Which of 17 crystals that contain titanium has a maximum zone-centre phonon frequency without LO shift of 418 cm⁻¹, to within 10 cm⁻¹? Each candidate is calculated in turn with PET-OMat-S in UPET.

For reference, the table below lists the volume per atom of every candidate from previous calculations.

| candidate | structure | volume per atom (Å³) |
|---|---|---|
| Ti3Sn | Fm-3m | 18.03 |
| HfTiN2 | P4/mmm | 10.78 |
| TiRuSn | P6_3/mmc | 16.94 |
| Ti2NbRu3 | P4/mmm | 15.09 |
| Ti2Nb4C3 | P-3m1 | 13.97 |
| TiWSnTe6 | Cm | 29.15 |
| Ti4Co4NiRu | P4/mmm | 12.97 |
| Ti3W3SiGe2 | P-62m | 15.59 |
| Hf3Ti3N4 | R32 | 12.66 |
| ZrHfTi2Si4 | Pm | 16.22 |
| ZrTi2CoSi4 | Pm | 15.30 |
| ZrTi3Si2Ge2 | Pmm2 | 16.41 |
| Ti3Pd3Si2Ge | P-62m | 15.36 |
| HfTiVN3 | Imm2 | 10.21 |
| TiAl2Cu | Imm2 | 15.13 |
| Ti4NiP | P4/mcc | 14.73 |
| Ti3CdC | Pm-3m | 15.28 |

Earlier results for crystals that contain titanium show that those with a larger volume per atom mostly have a lower maximum zone-centre phonon frequency without LO shift, which guides the choice of candidate. The first calculation, for Hf3Ti3N4, gives a maximum zone-centre phonon frequency without LO shift of 629 cm⁻¹. As the result is too high, the search moves to a larger volume per atom, choosing TiRuSn (16.94 Å³). This gives 276 cm⁻¹. Drawing a straight line through the two latest results gives a volume per atom of about 15.22 Å³. Ti3CdC, with 15.28 Å³, is the nearest of those remaining and gives 643 cm⁻¹. The last two results, joined by a straight line, reach the target at a volume per atom of approximately 16.30 Å³. The next candidate is therefore ZrHfTi2Si4 (16.22 Å³), giving 414 cm⁻¹. This is the crystal being sought, so the search ends here.